At which share of S replaced by Se does the lattice parameter b of Cd4TeS3 (Pmm2) come to 8.84 Å, within 0.01 Å? I used PBE calculations in VASP to find out. Only the settings 0, 33.3, 66.7 and 100 % are open to calculation here.

I started at 100 %, which gives 8.93 Å. The first run was at an extreme setting and gave a value that was too high. Only settings on one side of it remain, so I continued with 33.3 %, which gives 8.75 Å. Taking the last two runs and joining them by a straight line gives about 67 % for the target. Running 66.7 %, the closest available, gives 8.84 Å. That result lies close enough to the target of 8.84 Å, and the search stops after three runs.